**Adjusting the biaxial strain in the (001) plane to obtain a target maximum zone-centre phonon frequency without LO shift for Nb3Sb (Pm-3n)**

We searched for the biaxial strain in the (001) plane that brought the maximum zone-centre phonon frequency without LO shift of Nb3Sb (Pm-3n) to 260 cm⁻¹, within 2 cm⁻¹, using LDA calculations performed with the unnamed code. The grid of settings comprised -3.6, -2.4, -1.2 and 0 % only.

The first run, at 0 %, gave 249 cm⁻¹. Since the result from the extreme setting used first was too low, all remaining candidates lay on one side of it. The run with -1.2 % followed and yielded 260 cm⁻¹. The value was within the tolerance, and the search was complete after two runs.